We looked for the share of Zn replaced by Cd at which MgZnSeS (P3m1) has a mean nearest-neighbour distance of 2.425 Å, to within 0.007 Å, using SevenNet-0 in SevenNet 0.13.0. Only the settings 0, 33.3, 66.7 and 100 % were available for the runs.

Starting at 66.7 %, we obtained 2.485 Å. Because the value was too high and one run gave no direction, we made a second run at 0 %. It came out at 2.424 Å. This was within the tolerance, so the search ended after two runs.